Here it is shown how the strain along [010] under uniaxial stress can be found at which the volume per atom of Ba2Bi2Se3O2 (C2/m) equals 26.037 Å³ to within 0.020 Å³. Each run is a calculation with PBEsol in VASP. For this question, the settings at which runs can be carried out are -1.5, -0.75, 0, +0.75 and +1.5 %, and no others.

The first run is made at +0.75 %, and a value of 26.217 Å³ is obtained. So far the result is too high. It is known that stretching a crystal usually gives it more volume. Accordingly, 0 % is tried next, and 26.128 Å³ is obtained. From the last two runs, a straight line gives about -0.77 % for the target. The closest available setting, -0.75 %, is chosen, and 26.045 Å³ is found. The result is close enough to the target, 26.037 Å³, and no further runs are needed. In total, three runs were made.

The runs are collected in the following table in the order in which they were carried out.

| strain (%) | volume per atom (Å³) |
|---|---|
| 0.75 | 26.217 |
| 0 | 26.128 |
| -0.75 | 26.045 |